## Finding a target density among crystals of three elements

The task is to find, among 9 crystals of three elements, a crystal whose density is 2.7 g/cm³ within 0.3 g/cm³. I run PET-OMAD-S in UPET for one candidate after another. The mean atomic mass is known for all candidates. The table below shows it.

\begin{tabular}{lr}
\hline
candidate & mean atomic mass (u) \\
\hline
Na5AgTe3 (P-62m) & 67.3 \\
K2PdH4 (I4/mmm) & 26.9 \\
Nb6AsP5 (Imm2) & 65.6 \\
Mg2SeS (Cm) & 39.9 \\
Zn5TeS4 (I-4m2) & 58.3 \\
Ta3WC4 (C2/m) & 96.8 \\
TaNb3N4 (P-6m2) & 64.5 \\
In2SbN (R3m) & 91.4 \\
Ge2Sn3Pb (Imm2) & 118.1 \\
\hline
\end{tabular}

To pick candidates, I rely on what earlier results show for crystals of three elements: those with a higher mean atomic mass mostly have a higher density. The first candidate is In2SbN, and its density comes out as 6.4 g/cm³. I need a lower value, so I go to a crystal with a lower mean atomic mass. For TaNb3N4, with 64.5 u, I get 10.0 g/cm³. Against the rule of thumb, TaNb3N4 takes me further from the target. The mean atomic mass alone does not decide the result, and I go on. Since the value is too high, I move to K2PdH4, whose mean atomic mass is lower at 26.9 u. The result is 2.5 g/cm³. This is the crystal I was after, which ends the search.